The aim here is to find the biaxial strain in the (110) plane that gives TiCu (P4/nmm) a density of 5.99 g/cm³, within 0.03 g/cm³. All runs use EAM, in LAMMPS 22 Jul 2025. The available runs are limited to -3, -1.5, 0, +1.5 and +3 %.

A first run is made at 0 %. The result is 6.23 g/cm³. The next run uses +3 % and gives 5.99 g/cm³. This choice follows from the last result, which was too high, and from the fact that stretching a crystal usually lowers its density. That is within the tolerance, so no further run is needed.